# Selection from crystals of space group P-4m2 by Young's modulus

Calculations with PET-OMat-S+D3(BJ) in UPET 0.3.1 are performed on one candidate at a time to find which of 13 crystals of space group P-4m2 has a Young's modulus of 43.03 GPa, within 8.00 GPa. Values of the volume per atom are available from earlier calculations for all candidates and are collected in the table below.

\begin{tabular}{lr}
\hline
candidate & volume per atom (Å³) \\
\hline
Al3CuP2Se2 & 20.721 \\
GaIn5P6 & 24.613 \\
ZrTiCo2As2 & 15.110 \\
Mg2SeS & 23.994 \\
ZrTiCo2P2 & 13.974 \\
Ga3InN4 & 12.489 \\
GaAlAs2 & 22.858 \\
MgCl2 & 25.982 \\
CdHgI4 & 40.283 \\
ZrTiCo2Sb2 & 17.356 \\
YScN2 & 16.068 \\
Cd4TeS3 & 27.372 \\
ZrTiCo2Bi2 & 18.555 \\
\hline
\end{tabular}

Among crystals of space group P-4m2, a larger volume per atom has been found in earlier results to go mostly with a lower Young's modulus, and the selection was guided accordingly.

The first crystal examined is MgCl2, and its Young's modulus is 22.07 GPa.

The value is too low, and Mg2SeS, having a smaller volume per atom of 23.994 Å³, is therefore examined. It gives 43.70 GPa.

The target of 43.03 GPa is reached within the tolerance, and the search was completed after two runs with this crystal.